## Finding the biaxial strain in the (001) plane that sets the volume per atom of Ba2TiSnO6 (P4/mmm)

Task: find the biaxial strain in the (001) plane at which Ba2TiSnO6 (P4/mmm) has a volume per atom of 13.92 Å³, within 0.02 Å³. The runs use r2SCAN in GPAW. The choice of setting is limited to 0, +0.8, +1.6 and +2.4 %.

The first run is at 0 %. It gives 13.47 Å³. The current value is too low. Physics tells us that stretching a crystal usually gives it more volume. This points to +0.8 %, which gives 13.61 Å³. From the last two runs, a straight line puts the target at about +2.57 %. The nearest setting is +2.4 %. There we get 13.91 Å³. This is within the tolerance of the target value. We stop here after three runs.

The runs are collected in the following table, in the order they were made.

```
strain (%)  volume per atom (Å³)
0                          13.47
0.8                        13.61
2.4                        13.91
```